For Y2Sc2Ga2InN7 (Imm2), we look for the biaxial strain in the (010) plane giving a volume per atom of 12.13 Å³, accepting results within 0.02 Å³. The calculations use PBEsol in the unnamed code. The workflow supports runs at the following settings only: -1, 0, +1 and +2 %.

The first run, at 0 %, gives 11.84 Å³. At this point the result is too low. It is known that stretching a crystal usually gives it more volume, so the search moves to +2 %, obtaining 12.14 Å³. As this falls within the tolerance, the search is complete after two runs.